# Finding the pressure that gives MnFeO3 (R3c) a wanted mean nearest-neighbour distance

At which pressure does MnFeO3 (R3c) have a mean nearest-neighbour distance of 1.9083 Å, within 0.0030 Å? We answer this question with PBEsol calculations in VASP. The calculations are possible at 0, 3, 6 and 12 GPa and at no other setting.

We start at 0 GPa and obtain 1.9146 Å. The current value is too high, and pressure usually brings the atoms closer together. The next setting is therefore 3 GPa. It returns 1.9069 Å. The result falls within the tolerance, so no further run is needed. If we interpolate between the runs, we find that exactly 1.9083 Å lies at about 2.45 GPa.